**Search for a target minimum direct gap among films with (100) faces**

We search 12 films with (100) faces for a minimum direct gap of 0.477 eV, allowing a tolerance of 0.090 eV. Each candidate is treated individually with VASP at the PBEsol level. Previously calculated values of the mean nearest-neighbour distance are available for all candidates and are reported in the table that follows.

| candidate | crystal structure | film | mean nearest-neighbour distance (Å) |
|---|---|---|---|
| RbO(100) | Immm | 10.4 Å | 2.1300 |
| AlGaInSb3(100) | Imm2 | 4.4 Å | 2.6516 |
| Zn2CdSeS2(100) | Imm2 | 5.9 Å | 2.3470 |
| Cd2HgF6(100) | Immm | 5.8 Å | 2.2990 |
| HfO2(100) | – | 10 Å, O at the surface | 1.9944 |
| Mg3Zn2HgO6(100) | C2 | 4.9 Å | 1.9082 |
| In5As2P3(100) | I-4m2 | 6.3 Å | 2.5596 |
| BaSrHfTiO6(100) | I-4 | 8.5 Å | 2.0512 |
| In2PN(100) | Pmn2_1 | 5.7 Å | 2.2154 |
| BaCdSbF(100) | P4/nmm | 4.6 Å | 2.6500 |
| Sr2LiReO6(100) | I4/m | 11.0 Å | 1.9604 |
| YAgTe2(100) | P-42_1m | 10.4 Å | 2.7976 |

Within films with (100) faces, a larger mean nearest-neighbour distance has mostly been found together with a smaller minimum direct gap in previous results, and this observation informs which candidate is examined next. The search starts with BaSrHfTiO6(100), which gives 2.897 eV. With the result too high, YAgTe2(100) is selected for its larger mean nearest-neighbour distance (2.7976 Å). Its calculated value is 0.535 eV. With this result, the desired crystal has been found after two runs in total.